The pressure at which the minimum direct gap of HfSnO4 (Cmmm) reaches 2.197 eV, within 0.020 eV, is determined from PBE calculations performed with CP2K 2026.2. No settings other than 0, 2.5, 5 and 7.5 GPa were available for the calculations.

A value of 1.988 eV results from the initial calculation at 0 GPa. The value from the first run at an extreme setting was found to be too low, which left settings on one side only. 5 GPa was taken next and gave 2.196 eV. With this value, the target of 2.197 eV is reached within the tolerance after two runs, and the search was stopped.